Using PBE in VASP, we look for the strain along [010] under uniaxial stress at which the minimum direct gap of Zn5Cd3Se3S5 (Cm) comes to 1.056 eV, with a tolerance of 0.004 eV. The calculations are possible at -0.8, 0, +0.8 and +1.6 % and at no other setting.

At +1.6 %, our first run yields 1.139 eV. I start at one end of the range, and the result is too high. This leaves settings on one side only. With 0 %, the value becomes 1.088 eV. The last two runs suggest, by a straight line, that the target lies at about -1.00 %. We therefore run at -0.8 %, the closest available choice, and get 1.057 eV. At -0.8 % we obtain 1.057 eV, which matches the target of 1.056 eV within the tolerance, after three runs in total.